Which of the crystals that contain germanium has the wanted band gap

This entry searches 17 crystals that contain germanium for one with a band gap of 2.24 eV, within 0.09 eV. Each candidate is calculated in turn with SCAN in VASP. The structures used here come from an earlier relaxation with r2SCAN.

Below is the mean atomic mass of each candidate, known beforehand.

```
candidate            mean atomic mass (u)
MgScGe (P6_3/mmc)                   47.30
MgGeO2 (Pnma)                       32.23
VPt4Ge (P-6m2)                     150.65
Si3Ge (Pmc2_1)                      39.22
Ni3Pt2Si3Ge2 (P3m1)                 79.58
GeSnBiSb3Te8 (Pm)                  127.60
Si2GePbO8 (P3m1)                    38.67
Si3Ge3SnC (Cm)                      54.11
Ge3Sb2Te3Se3 (Cm)                   98.28
GeSiC2 (P-4m2)                      31.18
SiGeSnTe6 (Cc)                     109.45
ScGe3H3O6 (R3m)                     27.84
InCuGe2O6 (R3)                      41.96
ZrHf2GeO8 (P2)                      54.07
GeO2 (rutile)                       34.88
Ba2HgGeO5 (Pmm2)                    69.76
SiGe2 (P3m1)                        57.78
```

For crystals that contain germanium, earlier results point to a simple pattern: the mean atomic mass and the band gap tend to move in opposite directions. A higher mean atomic mass mostly means a smaller band gap, and the choice follows from that. A first calculation for Ni3Pt2Si3Ge2 yields a band gap of 0.00 eV. Too low. Moving to a lower mean atomic mass, the next choice is GeSiC2 (31.18 u), which yields 1.75 eV. To bring the value up, a crystal with a lower mean atomic mass is needed. ScGe3H3O6, with a mean atomic mass of 27.84 u, gives 2.22 eV. That is close enough to 2.24 eV, which makes this the crystal the search was after.